For CdH2O2 (P-3m1), which biaxial strain in the (0001) plane brings the density to 4.869 g/cm³, give or take 0.007 g/cm³? We find out by running PBE+D3(BJ) in CP2K 2026.2. Calculations can be done at -2.4, -1.6, -0.8 and 0 % and at no other settings.

We start at 0 % and get 4.820 g/cm³. The current value is too low. From physics, stretching a crystal usually lowers its density, so the search moves on to −1.6 %. The result is 4.909 g/cm³. A linear estimate from the last two points puts the target near −0.88 %, so we run at −0.8 %, the closest setting, and get 4.864 g/cm³. This is within the tolerance, and no further runs are needed.